We search 10 crystals of space group Cmcm for a volume per atom of 13.90 Å³, within 0.50 Å³, running PBE in VASP on a single candidate at each step.

We already know the mean atomic mass of each candidate. The values follow.

| candidate | mean atomic mass (u) |
|---|---|
| CrCo2BSb | 60.5 |
| Nd5MgMn2Al2 | 90.9 |
| Lu2Mn3Cr | 94.5 |
| TbGa2In2Co | 97.8 |
| Mg | 24.3 |
| DyFe6Sn6 | 93.1 |
| NdFe6Ge5Sn | 73.9 |
| Rb3NiSb4 | 100.3 |
| Lu3Cr2Si3 | 89.1 |
| YMn4Ni | 61.2 |

The search draws on earlier results for crystals of space group Cmcm, which show that a higher mean atomic mass mostly comes with a larger volume per atom.

We start with Nd5MgMn2Al2, which gives 26.37 Å³.

Too high, so we turn to CrCo2BSb, whose mean atomic mass of 60.5 u is lower. It gives 12.60 Å³.

From a straight line through the two latest points, the target lies at a mean atomic mass of about 63.4 u. Among the rest, YMn4Ni with 61.2 u is closest. It returns 15.95 Å³.

No untried candidate has mean atomic mass between 60.5 u and 61.2 u, which is where the results and the search rule place the wanted crystal. The search therefore ends here. The closest value comes from CrCo2BSb, with 12.60 Å³.